**Finding the biaxial strain in the (001) plane that gives C (diamond) a target in-plane stress**

This work finds, by PBE+D3(BJ) calculations with Quantum ESPRESSO, the biaxial strain in the (001) plane for which the in-plane stress of C (diamond) equals −17.9 GPa to within 3.0 GPa. Within this study, simulations are restricted to -2, -1, +1 and +2 %.

We start at −1 % and obtain −12.1 GPa.

At this stage the result is too high. It is known that more stretching needs more tensile stress. The search therefore moves to −2 %, which yields −25.1 GPa. Since neither −2 % nor −1 % gives a result within the tolerance, no setting is found, even though these neighbours bracket the target of −17.9 GPa. The closest is −1 %, at −12.1 GPa. By linear interpolation, the target corresponds to about −1.4 %.